For NaNdMgHg (F-43m), the strain along [001] under uniaxial stress is sought at which a uniaxial stress of 0.289 GPa is obtained, with a tolerance of 0.030 GPa. All runs were carried out with PBEsol in VASP 6.6.1. Only the settings -2, -1, +1 and +2 % could be sampled in the runs.

The search is started at -2 %, which yields -0.317 GPa.

The last value was found to be too low. This points to the side of +1 %, because more stretching needs more tensile stress, and a value of 0.145 GPa was obtained with that setting.

The straight line through the two latest values crosses the target at roughly +1.9 %. Accordingly, +2 % is chosen as the nearest available setting, and 0.283 GPa is obtained.

This result meets the target within the tolerance. The search was accordingly concluded, three runs having been made in all.